The aim was to identify, among 10 crystals that contain phosphorus, a crystal whose density is 4.828 g/cm³ to within 0.200 g/cm³, with each candidate calculated in turn by PET-OMAD-S in UPET. For every candidate, the mean atomic mass was available beforehand and is given below.

\begin{tabular}{lrr}
\hline
candidate & structure & mean atomic mass (u) \\
\hline
TaWMoP3 & P-6m2 & 92 \\
Al6Sb2P3N & P3m1 & 43 \\
Al5InAs3P3 & P1 & 47 \\
WP2 & C2/m & 82 \\
Al3Ga2InAs3P3 & P1 & 54 \\
Zn2PbAsP & P4mm & 89 \\
In3SbP2 & P3m1 & 88 \\
Zn6P3I2Br & P31m & 68 \\
Al3Ga2AsP4 & R3m & 42 \\
InAgPBr & P2/m & 83 \\
\hline
\end{tabular}

The choice among the candidates is guided by earlier results for crystals that contain phosphorus, in which a higher mean atomic mass mostly came with a higher density.

We began with TaWMoP3, whose density comes out as 10.527 g/cm³. The value lies above the target, and the next candidate, Al5InAs3P3, has a lower mean atomic mass of 47 u. It yields 3.508 g/cm³. On a linear estimate from the two most recent results, the target corresponds to a mean atomic mass near 55 u. The closest remaining candidate is Al3Ga2InAs3P3, at 54 u. Its result is 4.043 g/cm³. A linear estimate from the last two results places the target near a mean atomic mass of 64 u. The closest remaining candidate is Zn6P3I2Br, with 68 u. It gives 4.616 g/cm³. Being too low, this led us to a candidate with a higher mean atomic mass, namely WP2 (82 u), for which the calculation gives 9.398 g/cm³. The search therefore concludes without finding a suitable crystal. According to the guiding rule and the values obtained so far, the mean atomic mass of the wanted crystal should lie between 68 u and 82 u, but every untried candidate lies outside this window. The nearest value, 4.616 g/cm³, was found for Zn6P3I2Br.